**Matching a target maximum zone-centre phonon frequency without LO shift within crystals of three elements**

The question is which of 12 crystals of three elements reaches a maximum zone-centre phonon frequency without LO shift of 253 cm⁻¹, within 9 cm⁻¹. Each candidate is calculated in turn, with PBE in GPAW. The volume per atom of every candidate is known from earlier calculations:

```
candidate              volume per atom (Å³)
Na3AsSe4 (P-42_1c)                    25.77
HfWTe8 (P422)                         30.43
AlFe2W (Heusler)                      12.60
Hg2SeS (P3m1)                         28.94
V2RuRe (Heusler)                      13.81
ZnAlPt (half-Heusler)                 17.59
AlBP2 (P-4m2)                         16.06
Ge2TeS (Pm)                           25.97
AlCd2Ag (F-43m)                       20.02
Li2GaAu (F-43m)                       15.29
HfNiGe (half-Heusler)                 16.83
W3Si4Ge2 (C2/m)                       14.27
```

The choice uses a trend seen before in crystals of three elements. Crystals of this kind with a larger volume per atom mostly have a lower maximum zone-centre phonon frequency without LO shift.

Li2GaAu is calculated first. The maximum zone-centre phonon frequency without LO shift is 382 cm⁻¹. Above the target. Next candidate: AlCd2Ag, with a larger volume per atom of 20.02 Å³. Result: 139 cm⁻¹. A linear estimate places the target near a volume per atom of 17.80 Å³. The next candidate is ZnAlPt (17.59 Å³), the closest of those remaining, with a result of 248 cm⁻¹. This is the crystal we were looking for. No further candidate is needed.